Target maximum zone-centre phonon frequency without LO shift in crystals of space group P-6m2 that contain nitrogen

This search looks for a maximum zone-centre phonon frequency without LO shift of 467.3 cm⁻¹, within 10.0 cm⁻¹, among 13 crystals of space group P-6m2 that contain nitrogen. Each candidate is calculated in turn, using PET-OMat-S in UPET. Below is the volume per atom for each candidate. These values come from earlier calculations.

| candidate | volume per atom (Å³) |
|---|---|
| Sc2Ni2Br3N3 | 16.70 |
| CrMoCN | 9.22 |
| GdYN2 | 17.71 |
| TaNb4C2N3 | 11.34 |
| ScV2IN2 | 14.19 |
| HfTa2N3 | 11.30 |
| Cr2WN3 | 9.02 |
| TiTa4N5 | 10.74 |
| TaCrN2 | 9.71 |
| TaWN2 | 10.69 |
| ScInN2 | 14.41 |
| TaW2N3 | 10.58 |
| Sc2Mn2N3Cl3 | 16.28 |

Among crystals of space group P-6m2 that contain nitrogen, a larger volume per atom mostly goes with a lower maximum zone-centre phonon frequency without LO shift. Earlier results show this, and the search uses it.

1. We start with TaW2N3. It gives 484.9 cm⁻¹.
2. Above the target, so we move to a larger volume per atom. HfTa2N3 has 11.30 Å³ and gives 462.7 cm⁻¹.

This is the one that was looked for. The search stops after two runs.